The question is at which pressure the minimum direct gap of MgZnGeSnO6 (R3) reaches 4.61 eV, within 0.01 eV. Calculations with HSE06@PBE in GPAW 26.7.0 answer it. The crystal structures had been relaxed with PBEsol before these calculations. Values can be obtained at 0, 2, 4 and 6 GPa, but not in between.

The first setting is 4 GPa. It gives 4.53 eV. The result is too low, but one run cannot show which way to move. A second run at 0 GPa gives 4.37 eV. A straight line through the last two runs reaches the target at about 6.0 GPa. The nearest setting available is 6 GPa. It gives 4.61 eV. With this, the target is reached. Three runs were needed in total.

Every run described so far appears in the table below, in the order in which it was done.

| pressure (GPa) | minimum direct gap (eV) |
|---|---|
| 4 | 4.53 |
| 0 | 4.37 |
| 6 | 4.61 |